The question was which of these 8 crystals of space group P4mm that contain oxygen has a minimum direct gap of 1.90 eV, give or take 0.03 eV. I ran the candidates one by one with MS2 in GPAW. Before these runs, the structures were relaxed with a different method, rev-vdW-DF2. For guidance I used the mean atomic mass, which is known for all of them:

| candidate | mean atomic mass (u) |
|---|---|
| PbTiO3 | 60.61 |
| GeSnO2 | 55.83 |
| ZnSnO2 | 54.02 |
| ZnGeO2 | 42.50 |
| SnPbO3 | 74.78 |
| CdSn3O4 | 66.57 |
| HfPbO3 | 86.74 |
| PbZrO3 | 69.28 |

Earlier results for crystals of space group P4mm that contain oxygen show that those with a higher mean atomic mass mostly have a larger minimum direct gap. I used that to pick the next candidate. I started with PbZrO3, which gave 2.63 eV. Too high. Next was ZnSnO2, with a lower mean atomic mass of 54.02 u. The result was 1.88 eV. That matches 1.90 eV within the tolerance. This is the one. It took two runs.